Which of these 9 crystals of space group P4/mmm reaches a density of states near the Fermi level of 0.16 states/eV per atom within 0.01 states/eV per atom? Running them in turn with LDA in GPAW 26.7.0 with local orbitals. Geometry came from an earlier relaxation with r2SCAN, not with the method used here.

Mean atomic mass for all candidates, known beforehand:

```
candidate   mean atomic mass (u)
ZnAgH2                        44
ZrTiCN                        41
Al2TeS                        53
ZnCuH2                        33
ZrHfCo4Si4                    62
LiZnH2                        19
ZnAuH2                        66
Hg2TeS                       140
Ga2TeS                        75
```

For crystals of space group P4/mmm, a higher mean atomic mass mostly goes with a higher density of states near the Fermi level. That is from earlier results. We use it to pick the next candidate.

Ga2TeS first. Result: 0.35 states/eV per atom. The value is too high. With a lower mean atomic mass of 33 u, ZnCuH2 is next and gives 0.23 states/eV per atom. Over target, so lower mean atomic mass next. Candidate LiZnH2, mean atomic mass 19 u. Result: 0.16 states/eV per atom. This crystal is the one we wanted. Search done after three runs.